Among 11 crystals of space group I4mm, is there one whose product of resistivity and mean free path comes to 20.1 ×10⁻¹⁶ Ω m², within 0.8 ×10⁻¹⁶ Ω m²? The product of resistivity and mean free path of each candidate is worked out in turn, using PBEsol in VASP. Earlier calculations already give the volume per atom of each candidate, as the table below shows.

```
candidate,volume per atom (Å³)
ZrHf2CN2,11.79
Ta2NbSiC2,13.81
LaFeGe3,18.28
LaRhPb3,26.90
FeCoPt,12.42
NiCuRu,11.82
FeCoPd,12.34
Hf2NbCN2,11.33
AlCoAg,13.39
FeCoNi,10.65
TiAlCu,14.09
```

Looking at earlier results for crystals of space group I4mm, a larger volume per atom generally comes with a larger product of resistivity and mean free path. This trend, limited to crystals of space group I4mm, shapes the search.

The search opens with AlCoAg, and the result is 11.7 ×10⁻¹⁶ Ω m². That is too low, so the next candidate should have a larger volume per atom: LaFeGe3, with 18.28 Å³. It gives 19.6 ×10⁻¹⁶ Ω m². This is the crystal being sought, so the search ends here.